Finding the pressure at which BaPbNCl (Pmm2) reaches a target lattice parameter a

For BaPbNCl (Pmm2), the question was which pressure would bring the lattice parameter a to 3.6518 Å, within 0.0070 Å. Runs with vdW-DF3-opt1 in Quantum ESPRESSO 7.5 were made to settle it. Calculations were limited to the settings 0, 1.5, 3, 4.5 and 6 GPa.

Starting at 3 GPa, we found 3.7096 Å.

At this stage the value was too high. It is known that pressure usually shortens the lattice parameters. The search therefore continued with 4.5 GPa, and the result was 3.6763 Å.

Treating the last two results as lying on a straight line gave an estimate of about 5.6 GPa, so the next run was made at 6 GPa, yielding 3.6473 Å.

The result was close enough to 3.6518 Å, within the tolerance, and the search stopped here.